Question: which of 10 crystals that contain indium has a longitudinal speed of sound of 5.24 km/s, within 0.10 km/s? The longitudinal speed of sound is calculated with MACE-MPA-0 in MACE, one candidate at a time.

Table: volume per atom of the candidates, from earlier calculations.

```
candidate             volume per atom (Å³)
AlGaIn2N4 (P-42m)                     13.3
In4Sb3P (Amm2)                        33.6
AlIn2AuSb4 (P-4m2)                    32.9
AlIn6As7 (Cm)                         28.7
Zn4AlInO7 (P6_3/mmc)                  12.0
In4As3P (Pm)                          28.9
Sc3InB (Pm-3m)                        20.1
Al2Ga2InAs2P3 (Cm)                    22.9
Ba2LaInCu2O7 (Pmm2)                   15.4
In2CuGeO6 (P-6m2)                     12.1
```

The selection uses a trend seen in earlier results for crystals that contain indium: a larger volume per atom mostly comes with a lower longitudinal speed of sound. First, Zn4AlInO7 is calculated, giving 6.20 km/s. Too high. Moving to a larger volume per atom, Al2Ga2InAs2P3 (22.9 Å³) is calculated next and gives 5.70 km/s. A straight line through the last two results puts the target at a volume per atom of about 32.9 Å³. Of the remaining candidates, AlIn2AuSb4 comes nearest (32.9 Å³). It gives 3.26 km/s. The result is too low. AlIn6As7, with a smaller volume per atom of 28.7 Å³, follows and gives 4.05 km/s. Search ended without a match. From the results obtained and the search rule, the wanted crystal should have a volume per atom between 22.9 Å³ and 28.7 Å³. No untried candidate falls in this interval. Closest result: Al2Ga2InAs2P3, with 5.70 km/s.